### Adjustment of shear strain between [001] and [110] to reach a target maximum zone-centre phonon frequency without LO shift in AlNi (CsCl type)

For AlNi (CsCl type), the shear strain between [001] and [110] is sought at which the maximum zone-centre phonon frequency without LO shift equals 327.85 cm⁻¹ within a tolerance of 3.00 cm⁻¹. The maximum zone-centre phonon frequency without LO shift is calculated with PBEsol using the unnamed code. Calculations are available only at 0, +2.25, +4.5 and +6.75 %.

The search begins at 0 %, where the result is 303.02 cm⁻¹. A value that is too low at the very edge of the range leaves only one direction open. Accordingly, +4.5 % is tried next, with a result of 335.44 cm⁻¹. The target lies between the results at 0 % and +4.5 %, so the next run is made at +2.25 %, between the two. It gives 319.00 cm⁻¹. No available setting meets the target. The results for the adjacent settings +2.25 % and +4.5 % bracket 327.85 cm⁻¹, yet both fall outside the tolerance. The nearest result is that of +4.5 %, namely 335.44 cm⁻¹, and a straight line between the two results reaches the target at roughly +3.5 %.

The table below summarises every run described above, in the sequence in which it was performed.

```
strain (%)  max. phonon at Γ, no LO shift (cm⁻¹)
0                                         303.02
4.5                                       335.44
2.25                                      319.00
```